### Screening molybdenum-doped crystals by maximum gap near the Fermi level

A maximum gap near the Fermi level of 3.4 eV, within 0.1 eV, is sought among 13 molybdenum-doped crystals. The maximum gap near the Fermi level of each candidate is obtained separately from an r2SCAN calculation in the unnamed code.

The following table gives, for each candidate, the distance to the site's neighbours obtained in earlier calculations.

| candidate | crystal structure | defect | mean distance to neighbours (Å) |
|---|---|---|---|
| Na3VO4 | I-42m | Mo-doped, +2.4% biaxial strain in the (001) plane, cell of 32 atoms | 1.83 |
| LuAsO4 | I4_1/amd | Mo-doped, cell of 48 atoms | 1.82 |
| SiC | P6_3mc | Mo-doped, cell of 48 atoms | 2.03 |
| KNbO3 | Amm2 | Mo-doped, cell of 30 atoms | 1.95 |
| MgSe | zinc blende | Mo-doped, cell of 54 atoms | 2.62 |
| Ba2LaTaO6 | R-3 | Mo-doped, cell of 40 atoms | 1.98 |
| Na3SbSeS3 | R3m | Mo-doped, cell of 32 atoms | 2.28 |
| Nb2Cu3O8 | P-1 | Mo-doped, cell of 26 atoms | 1.96 |
| ScTaO4 | P2/c | Mo-doped, cell of 24 atoms | 1.99 |
| Ba4Ta2O9 | P6_3/m | Mo-doped, cell of 30 atoms | 1.87 |
| Ta3NbN4O4 | Cm | Mo-doped, cell of 48 atoms | 2.03 |
| Cu2ZnSnS4 | I-4 | Mo-doped, cell of 40 atoms | 2.32 |
| ZnO | wurtzite | Mo-doped, cell of 36 atoms | 1.98 |

Earlier results for molybdenum-doped crystals show that those with a larger distance to the site's neighbours mostly have a smaller maximum gap near the Fermi level, and this guides the choice of candidates. The search opens with Mo-doped Ba2LaTaO6, for which the result is 2.4 eV. The value is too low, which points to a smaller distance to the site's neighbours. The next choice, Mo-doped LuAsO4 at 1.82 Å, yields 3.5 eV. This result lies within the tolerance, and the crystal is the one sought.